This search targets an electron affinity of 3.790 eV, within 0.060 eV, among 13 films with (11-20) faces. Each candidate is calculated separately with PBE+D3 in CP2K. Previous calculations provide the following values of band gap for the candidates:

| candidate | crystal structure | film | band gap (eV) |
|---|---|---|---|
| BaGeF6(11-20) | R-3m | 3.7 Å | 5.689 |
| CdPbS2(11-20) | R-3m | 6.0 Å | 0.497 |
| InSb(11-20) | wurtzite | 11.7 Å | 0.728 |
| HgCdTe2(11-20) | P3m1 | 6.9 Å | 1.421 |
| Zn3SeS2(11-20) | P3m1 | 5.8 Å | 2.295 |
| Ga2AsN(11-20) | R3m | 5.5 Å | 0.337 |
| LaLuO3(11-20) | P3m1 | 7.5 Å | 2.778 |
| Si2GeSnC2(11-20) | P3m1 | 3.5 Å | 0.532 |
| CdHgSeS(11-20) | R3m | 6.5 Å | 1.177 |
| Ga2In2SbAsN2(11-20) | – | 8 Å, Sb at the surface | 0.433 |
| SiGeSn2(11-20) | R3m | 4.3 Å, H-capped | 1.706 |
| GaInAsN(11-20) | – | 8 Å, As at the surface | 0.552 |
| GaInSbP(11-20) | R3m | 8.5 Å | 0.995 |

For films with (11-20) faces, a smaller electron affinity has mostly been found together with a larger band gap, and the selection relies on this.

1. We start with SiGeSn2(11-20), which gives 3.022 eV.
2. Too low: the next candidate needs a smaller band gap. Ga2In2SbAsN2(11-20), at 0.433 eV, yields 4.403 eV.
3. From a straight line through the latest two points, the target corresponds to a band gap of about 0.998 eV. We calculate GaInSbP(11-20) (0.995 eV), the closest match, and obtain 3.897 eV.
4. A linear estimate from the last two results places the target near a band gap of 1.114 eV. The closest remaining candidate, CdHgSeS(11-20) at 1.177 eV, yields 4.398 eV.
5. The rule of thumb fails for CdHgSeS(11-20), whose result moved away from the target. The band gap alone does not decide the outcome. To lower the result, the search moves to a larger band gap with HgCdTe2(11-20) (1.421 eV), which gives 3.812 eV.

With the target of 3.790 eV met, this crystal is the one sought, found after five runs.